A density of 5.704 g/cm³, within 0.080 g/cm³, was sought for GaCuS2 (I-42d) by varying the share of S replaced by Te. All runs were performed with r2SCAN+rVV10+SOC in the unnamed plane-wave code. The settings available for the runs are limited to 0, 25, 50, 75 and 100 %.

The calculation at 50 %, the first of the series, gave 5.451 g/cm³. As the value was too low and the direction of change was not yet known, a second run was made at 75 %. It gave 5.760 g/cm³. The value agrees with the target of 5.704 g/cm³ within the tolerance, and the search was therefore stopped after two runs.